For KNa3Ga6 (I4mm), the question is which pressure yields a lattice parameter c of 13.32 Å within 0.04 Å. Calculations with r2SCAN, carried out in the unnamed plane-wave code, provide the answer. No settings other than 0, 1.5, 3 and 4.5 GPa were considered in the runs.

The first run, at 4.5 GPa, gives 12.89 Å. The current value is too low, and the physics offers a clear guide here: pressure usually shortens the lattice parameters. Following this, the search turns to 1.5 GPa, where the value is 13.34 Å. The value falls within the tolerance, and the search stops here, having used two runs. To reach exactly 13.32 Å, an interpolation between the runs suggests a setting of about 1.63 GPa.